# Screening crystals that contain nitrogen for a target minimum direct gap

The aim is to find, among 13 crystals that contain nitrogen, a crystal whose minimum direct gap is 1.057 eV to within 0.100 eV. Candidates are calculated one after another using PBE in VASP. The geometries were not optimised in these runs but taken from relaxations performed with r2SCAN.

The table below gives the known mean atomic mass for every candidate.

| candidate | structure | mean atomic mass (u) |
|---|---|---|
| NaNO2 | Imm2 | 17.25 |
| GaInN2 | Pmn2_1 | 53.14 |
| GaAl3N4 | Pm | 25.84 |
| ScIn3N4 | Pc | 55.68 |
| Sc4AlGaN6 | C2/m | 30.05 |
| YN | rock salt | 51.46 |
| La3Ti2N3O4 | I-4m2 | 51.54 |
| Al5BN6 | P3m1 | 19.15 |
| AlGa2In3N6 | Cm | 49.58 |
| Si3GeSeN4O | P1 | 30.79 |
| Lu2Sc2Ga2InN7 | Imm2 | 56.58 |
| Sc3GaN4 | P4/mmm | 32.58 |
| KH2N | P4_2/ncm | 13.78 |

Previous calculations on crystals that contain nitrogen show that a smaller minimum direct gap is mostly found together with a higher mean atomic mass. The next candidate is chosen with this in mind. The first candidate is KH2N, with a minimum direct gap of 2.584 eV. The result is too high, so a crystal with a higher mean atomic mass is taken next: Si3GeSeN4O, with a mean atomic mass of 30.79 u. It gives 3.772 eV. Against expectation, Si3GeSeN4O gives a value further from the target. Mean atomic mass evidently does not decide the outcome alone, and the search proceeds. Being too high, the last result points to a higher mean atomic mass. Lu2Sc2Ga2InN7, with 56.58 u, is calculated next and gives 1.082 eV. Since the value is sufficiently close to the target of 1.057 eV, this is the crystal that was being looked for. The search required three runs.